# Biaxial strain in the (100) plane and the in-plane stress of MnN (I4/mmm)

At which biaxial strain in the (100) plane does the in-plane stress of MnN (I4/mmm) reach 8.94 GPa, within 1.00 GPa? Calculations with PBEsol in the unnamed plane-wave code answer this. The calculations can be done at -2, -1, +1 and +2 % only.

The first run, at +1 %, gives 4.53 GPa.
The value so far is too low. It is known that more stretching needs more tensile stress. The next run therefore used +2 % and gave 8.97 GPa.
This matches the target within the tolerance, so the search ends after two runs.